The density of states near the Fermi level of crystals that contain ruthenium compared with a target value

Among 16 crystals that contain ruthenium, a crystal with a density of states near the Fermi level of 0.776 states/eV per atom, within 0.030 states/eV per atom, is sought. Calculations with HSE06 in the unnamed plane-wave code are carried out for one candidate after another. The candidates are listed below together with their known mean atomic mass.

| candidate | structure | mean atomic mass (u) |
|---|---|---|
| Fe7Ru | Fm-3m | 61 |
| TaRuGe | P-6m2 | 118 |
| Ru3Mo | P6_3/mmc | 100 |
| Ta2CuRu | Cmmm | 132 |
| Ti5Ru3 | P4/mmm | 68 |
| Ca2LiRuO6 | I4/m | 28 |
| RuO2 | rutile | 44 |
| Al3Ni2Ru | P4/mmm | 50 |
| RuMo2 | I4/mmm | 98 |
| Ru2WMo | P4/mmm | 120 |
| NbRuMo2 | F-43m | 96 |
| V7Ru | I4/mmm | 57 |
| Al4Co2CuRu | I4/mmm | 49 |
| Ta2RuCN2 | Pm | 84 |
| Nb2CuRu | Cmmm | 88 |
| VRu | CsCl type | 76 |

In the earlier results for crystals that contain ruthenium, the density of states near the Fermi level was mostly higher for crystals whose mean atomic mass is higher. This trend guided the order in which candidates were examined.

First, Ti5Ru3 is calculated, giving a density of states near the Fermi level of 0.501 states/eV per atom.

Since the value is too low, a candidate with a higher mean atomic mass is chosen. NbRuMo2 (96 u) gives 0.711 states/eV per atom.

The straight line through the two latest results indicates a mean atomic mass of about 105 u. Among those left, Ru3Mo, at 100 u, is nearest. It yields 0.795 states/eV per atom.

The target of 0.776 states/eV per atom is matched within the tolerance by this crystal, and the search was closed after three runs.